At what biaxial strain in the (0001) plane does the density of Si9GeC2 (P3m1) reach 2.690 g/cm³, within 0.005 g/cm³? Calculations with PBE in VASP answer this. Only 0, +0.75, +1.5 and +2.25 % can be used as settings.

Starting at +0.75 % gives a value of 2.725 g/cm³. The last result was too high. The choice of the next setting follows from the fact that stretching a crystal usually lowers its density. That setting is +1.5 %. It yields 2.692 g/cm³. The result meets the target within the tolerance. No further runs are needed.